The biaxial strain in the (110) plane is sought at which the density of Ba2ZrTiO6 (P4/mmm) comes to 6.37 g/cm³, within 0.01 g/cm³. The density is calculated with PET-OMAD-S in UPET. The admissible settings are -1.5, -1, -0.5 and 0 %, and no others.

Run 1 (0 %): 6.24 g/cm³. Result so far: too low. Known relation: stretching a crystal usually lowers its density. Next setting accordingly: -0.5 %. Value: 6.28 g/cm³. By a straight line through the last two points, the target lies at about -1.62 %. Next run at -1.5 %, the nearest possible setting, gives 6.37 g/cm³. This is close enough to the target, and the search ends here after three runs.

The following table gives every run above, in chronological order.

| strain (%) | density (g/cm³) |
|---|---|
| 0 | 6.24 |
| -0.5 | 6.28 |
| -1.5 | 6.37 |